## Finding the strain along [001] under uniaxial stress at which IrO2 (rutile) reaches a target volume per atom

At which strain along [001] under uniaxial stress does the volume per atom of IrO2 (rutile) reach 11.18 Å³, within 0.01 Å³? We answer this with LAK calculations in VASP 6.6.1. The available runs cover -3, -1.5, 0, +1.5 and +3 %, and no other settings.

At 0 %, the first calculation gives 11.05 Å³.

At this point the result is too low, and stretching a crystal usually gives it more volume. The search therefore continues with +1.5 %, which yields 11.11 Å³.

A linear estimate based on the last two runs points to about +3.3 %. We take the nearest available setting, +3 %, which gives 11.18 Å³.

That meets the target of 11.18 Å³ within the tolerance, and the search ends.